### Choosing the biaxial strain in the (100) plane to tune the density of Zr2Ti2Si3Ge (Pm)

We searched for the biaxial strain in the (100) plane that brings the density of Zr2Ti2Si3Ge (Pm) to 5.31 g/cm³ within 0.01 g/cm³, using PBE in VASP. No setting other than -1.2, 0, +1.2 and +2.4 % can be run.

First result: 5.39 g/cm³, at 0 %. With the value too high and given that stretching a crystal usually lowers its density, the search continues at +2.4 %: 5.23 g/cm³. From a straight line through the last two runs, the estimate is +1.2 %. The run at +1.2 %, nearest to it, gives 5.31 g/cm³. That is within tolerance, so no further run is needed. The search took three runs.